The task is to find, among 10 crystals that contain mercury, one whose volume per atom is 20.638 Å³ within 0.500 Å³. Calculations use PET-OMAD-S in UPET 0.3.1, one crystal at a time. The table gives the known mean atomic mass for every candidate.

```
candidate     structure  mean atomic mass (u)
BeCd2HgS4            Pm                  70.3
MgHgTe2             R3m                 120.0
HgCdTe2            P3m1                 142.1
Cd2HgTeS2          P3m1                 102.9
Hg5Te3Se2         I-4m2                 154.4
CdHg5Te3S3         P3m1                 132.9
Zn3Hg3Se5S         P3m1                 102.1
HgS            P4_2/mnm                 116.3
Zn2CdHgP2Br2       Pmm2                  83.2
Na2Li4HgPb       P4/mmm                  60.2
```

Guide for crystals that contain mercury, from earlier results: a higher mean atomic mass mostly comes with a larger volume per atom.

1. CdHg5Te3S3 is run first and yields 29.775 Å³.
2. Above the target. A lower mean atomic mass is tried with BeCd2HgS4 (70.3 u), which gives 21.684 Å³.
3. On a straight line through the last two points, the target lies near a mean atomic mass of 62.2 u. Na2Li4HgPb (60.2 u) is nearest and yields 20.413 Å³.

The match to 20.638 Å³ identifies this crystal as the one sought. Three runs were made in all.